### Al2SbAs (P-4m2): matching a target strain normal to the plane by adjusting the biaxial strain in the (001) plane

Using VASP with r2SCAN, we search for the biaxial strain in the (001) plane at which Al2SbAs (P-4m2) has a strain normal to the plane of −1.05 %, to within 0.20 %. Runs can be done at -2, -1, +1 and +2 %, but not at any setting in between or beyond.

The first run, at +2 %, gives −1.93 %. Physics helps here: a crystal that is stretched in a plane usually gets thinner across it. As the current value is too low, we move to −1 %. The result is 0.93 %. A straight line through the last two runs reaches the target at about +1.1 %. The nearest available setting is +1 %, which gives −0.96 %. That is close enough to the target of −1.05 %, so the search ends after three runs.

All runs from this study are collected in the following table, from first to last.

| strain (%) | normal strain (%) |
|---|---|
| 2 | −1.93 |
| −1 | 0.93 |
| 1 | −0.96 |